Search for GaIn3Se4 (Cm): at what strain along [010] under uniaxial stress is the volume per atom equal to 28.39 Å³, within 0.02 Å³? Each run is a PET-OMat-S+D3(BJ) calculation in UPET 0.3.1. Runs are available only at 0, +1.2, +2.4 and +3.6 %.

First run: +1.2 %, giving 28.26 Å³. Current value: too low. It is known that stretching a crystal usually gives it more volume. That points to +2.4 %, which gives 28.40 Å³. This is within the tolerance. The search ends. For exactly 28.39 Å³, interpolation between runs gives about +2.31 %.